The task is to find the strain along [0001] under uniaxial stress that brings the transverse strain of LuAuGe (P6_3mc) to -0.159 %, within 0.020 %. Each run is a calculation with PBE in GPAW 26.7.0. Calculations are available only at the following settings: -1, -0.5, +0.5 and +1 %.

A first calculation at -0.5 % yields 0.103 %. So far the result is too high. It is known that a crystal that is stretched in one direction usually shrinks across it. The search therefore moves to +1 %. The value there is -0.204 %. The results at -0.5 % and +1 % bracket the target. We choose +0.5 %, which lies between them. The value is -0.102 %. The target of -0.159 % falls between the results of +0.5 % and +1 %, which are adjacent settings. Both miss the tolerance. We therefore report +1 % as the closest, with -0.204 %. A linear estimate gives about +0.78 % for the target.